Searching crystals that contain gallium for a crystal with a wanted minimum direct gap

We search 14 crystals that contain gallium for one with a minimum direct gap of 2.37 eV (to within 0.10 eV), calculating candidates one by one with HSE06@PBE in GPAW 26.7.0. Structural relaxation was done separately, with PBEsol. The mean atomic mass is already known for each candidate and is listed below.

```
candidate	structure	mean atomic mass (u)
YAl2GaN4	Cm	33.6
AlGa2In2P5	Cm	55.1
AlGa2InO6	R3	37.7
Al2GaSbP2	I-4m2	51.2
AlGa3AsP3	Cm	50.5
Al2GaInO6	Pm	33.5
GaInS3	R3c	56.1
Al2GaP2N	Imm2	33.3
NaGaO2	P6_3/mmc	31.2
AlGaS3	R-3c	38.6
Al7GaN8	P3m1	23.2
AlGa2As2P	I-4m2	57.9
RbGaH4	I-4m2	26.5
Al2GaInN4	P-42m	36.8
```

For crystals that contain gallium, earlier results suggest that the minimum direct gap is mostly smaller where the mean atomic mass is higher, and the search follows this trend.

RbGaH4 comes first, and its minimum direct gap is 4.92 eV. The value is above the target. The next candidate should have a higher mean atomic mass. AlGa3AsP3 has 50.5 u, and it gives 2.35 eV. The search ends here, since this crystal is the one that matches 2.37 eV.